The aim is to find the strain along [001] under uniaxial stress at which Si8GeSn3 (Cm) has a mean nearest-neighbour distance of 2.414 Å, to within 0.001 Å. The runs use PBEsol in VASP. The choice is limited to -2.25, -1.5, -0.75 and 0 %. Settings in between can't be run.

The first run, at 0 %, gives 2.417 Å.
We are too high at the moment. Since stretching a crystal usually moves its atoms apart, -0.75 % is the sensible next step. It comes out at 2.414 Å.
Close enough to the target of 2.414 Å. The search ends after two runs.